At what strain along [0001] under uniaxial stress does the density of YMn6Sn6 (P6/mmm) reach 8.135 g/cm³, within 0.010 g/cm³? We answer this with calculations using SevenNet-l3i5 in SevenNet 0.13.0. Only the following settings are available for runs: -1.2, 0, +1.2 and +2.4 %.

Starting at 0 %, we find 8.075 g/cm³. At this stage the value is too low. Physics helps with the next step: stretching a crystal usually lowers its density. We therefore choose -1.2 %, which gives 8.139 g/cm³. We have reached the target of 8.135 g/cm³ within the tolerance, which ends the search. Between the runs, interpolation puts the exact target of 8.135 g/cm³ at about -1.13 %.